Calculations with r2SCAN in VASP determine at which thickness of a film with (11-20) faces the band gap of HfSiC2 (P3m1) reaches 1.567 eV, to within 0.040 eV. The accessible settings are limited to 5, 6.7, 8.4 and 10.1 Å.

Run one, at 6.7 Å: 1.406 eV.

One run cannot show the direction for a value below the target. A run at 10.1 Å is added and gives 1.548 eV.

This is within the tolerance, so the search ends.